# Finding the biaxial strain in the (001) plane at which Fe7NiPt8 (Cmmm) reaches a set volume per atom

At which biaxial strain in the (001) plane does the volume per atom of Fe7NiPt8 (Cmmm) reach 12.69 Å³, within 0.02 Å³? I answer this with EAM calculations in LAMMPS 22 Jul 2025. Runs are possible at -3, -2, -1 and 0 %, and at no settings outside this list.

My first run is at -3 % and gives 12.47 Å³. So far the result has been too low. Stretching a crystal usually gives it more volume, which is why I chose -1 % for the next run. The result was 12.69 Å³. With that, the target is met and no further runs are needed.